### Tuning the mean nearest-neighbour distance of NiRuSi4 (R-3m) by pressure

At what pressure is the mean nearest-neighbour distance of NiRuSi4 (R-3m) equal to 2.3104 Å, within 0.0020 Å? We answer with r2SCAN runs in VASP. The available settings are limited to 0, 3, 6 and 9 GPa.

Run 1, at 0 GPa, gives 2.3500 Å.

Because pressure usually brings the atoms closer together, a result that is too high calls for 6 GPa next. It gives 2.3222 Å.

The last two runs, joined by a straight line, meet the target at about 8.5 GPa. At 9 GPa, the nearest setting, the result is 2.3102 Å.

Close enough to 2.3104 Å, within the tolerance. Done.